Screening of crystals of space group Pmm2 for a target maximum zone-centre phonon frequency without LO shift

The aim was to identify, among 10 crystals of space group Pmm2, a crystal whose maximum zone-centre phonon frequency without LO shift equals 183 cm⁻¹ to within 20 cm⁻¹. Calculations at the LDA level were run with the unnamed plane-wave code for one candidate at a time.

For each candidate, the volume per atom was determined in earlier calculations. These values are listed in the following table.

```
candidate   volume per atom (Å³)
BaSrTiSnO6                12.616
Ru2AsTe                   17.245
Cs2ZnPbBr6                33.644
SrTiSnPbO6                12.505
AlGa3SbN3                 15.146
AlGa3SbP3                 21.566
Cs2CdPbBr6                34.876
AlGa3SbAs3                23.475
Cu3Ag3Sn2                 15.562
Ru2AsSe                   15.846
```

Earlier results for crystals of space group Pmm2 show that those with a larger volume per atom mostly have a lower maximum zone-centre phonon frequency without LO shift. This is used to guide the choice of candidates.

For Ru2AsSe, calculated first, the result was 288 cm⁻¹. Since the last result was too high, a candidate with a larger volume per atom was taken. For Ru2AsTe (17.245 Å³), 278 cm⁻¹ was obtained. The value exceeds the target. Accordingly, AlGa3SbP3, whose volume per atom is larger at 21.566 Å³, was calculated next and yielded 420 cm⁻¹. For AlGa3SbP3, the deviation from the target increased, in contradiction to the rule of thumb. Factors other than the volume per atom must contribute, and further candidates were considered. A result above the target was obtained, so Cs2ZnPbBr6 was selected, having a larger volume per atom of 33.644 Å³. The calculation gave 250 cm⁻¹. A result above the target was obtained, so Cs2CdPbBr6 was selected, having a larger volume per atom of 34.876 Å³. The calculation gave 187 cm⁻¹. Cs2CdPbBr6 gives 187 cm⁻¹ and thereby meets the target. The search was ended after five runs.